The question to be answered is at which biaxial strain in the (0001) plane the in-plane stress of Si5SnC6 (P3m1) reaches 10.2 GPa, within 1.0 GPa. It is answered by calculations with PBE in GPAW 26.7.0. The settings at which a calculation may be performed are restricted to -2.4, -1.2, +1.2 and +2.4 %.

A starting value of -13.3 GPa is obtained at -2.4 %. The next setting is fixed by the observation that more stretching needs more tensile stress. As the present value is too low, the run is made at -1.2 %. It gives -6.4 GPa. A straight-line estimate from the last two runs gives approximately +1.7 %. The nearest possible setting, +1.2 %, is taken, and a value of 5.7 GPa results. From a linear estimate based on the last two results, the target should be reached near +2.1 %. The run is therefore made at +2.4 %, the closest setting available, and 10.8 GPa is obtained. This is within the tolerance, and the search is ended.